Setting the effective electron mass of Sc4N3F3 (C2) by means of strain along [100] under uniaxial stress

At which strain along [100] under uniaxial stress does the effective electron mass of Sc4N3F3 (C2) come to 1.805 mₑ, within 0.008 mₑ? The search answers this with PBEsol calculations in Quantum ESPRESSO 7.5. Calculations are available only at -2, 0, +1 and +2 %.

A first calculation at 0 % yields 1.847 mₑ. This is above the target. A second point is needed to see the trend. At +1 % the value is 1.819 mₑ. The last step brought the value closer but not close enough. The search continues to +2 %. The result is 1.800 mₑ. The result matches the target of 1.805 mₑ within the tolerance. No further run is needed. By interpolation, the setting for exactly 1.805 mₑ is about +1.74 %.